Search for the pressure that gives AlBiO3 (R3m) a target lattice parameter c

At which pressure does AlBiO3 (R3m) have a lattice parameter c of 6.6626 Å? A deviation of up to 0.0070 Å is accepted. The search uses PET-MAD-S 1.6 calculations run in UPET 0.3.1. Only the settings 0, 2.5, 5 and 7.5 GPa are available for runs.

The first setting is 0 GPa. It yields 6.7113 Å. Status: the value is too high. Known relation: pressure usually shortens the lattice parameters. Next setting: 5 GPa. Result: 6.6159 Å. A straight line through the last two runs reaches the target at about 2.6 GPa. The nearest available setting is 2.5 GPa. It gives 6.6610 Å. The tolerance is met. The search concludes with three runs in total.

The table that follows records each run of the procedure above in its order of execution.

```json
[
  {"pressure (GPa)": 0, "c (Å)": 6.7113},
  {"pressure (GPa)": 5, "c (Å)": 6.6159},
  {"pressure (GPa)": 2.5, "c (Å)": 6.6610}
]
```